The task in this entry is to find, among 15 crystals of four elements, one whose volume per atom is 14.64 Å³ within 0.60 Å³. Each candidate is calculated separately with SevenNet-l3i5 in SevenNet. Known beforehand is the mean atomic mass of each candidate. It is listed here.

| candidate | structure | mean atomic mass (u) |
|---|---|---|
| AlInCu2Se4 | P-3m1 | 73.1 |
| LaTiNO2 | I2_12_12_1 | 46.6 |
| GaInAsP | Cm | 72.6 |
| Ga3InSb2P2 | Fmm2 | 78.7 |
| ScGaP2O8 | P-4 | 25.4 |
| V2HgP4O14 | P-1 | 31.0 |
| Sr6GaBiO2 | P4/mmm | 83.6 |
| Mg6BiSbAs2 | Aem2 | 62.6 |
| Ca2TiPbO6 | Amm2 | 43.1 |
| BaSrRu2O6 | Imm2 | 52.3 |
| SrCaZr2O6 | I-42m | 40.6 |
| KNa2AlF6 | Fm-3m | 22.6 |
| Al4Co3Ni2Ru3 | P2/m | 58.8 |
| Zn4SiGeO8 | I-4 | 35.0 |
| ZrTiSn2O6 | R3m | 47.3 |

The choice is guided by a trend seen earlier for crystals of four elements. Where the mean atomic mass is higher, the volume per atom is mostly larger as well.

Beginning with AlInCu2Se4, I get 24.78 Å³.

To bring the value down I take Ca2TiPbO6, whose mean atomic mass of 43.1 u is lower. It yields 14.31 Å³.

This crystal fits 14.64 Å³, and it ends the search after two runs.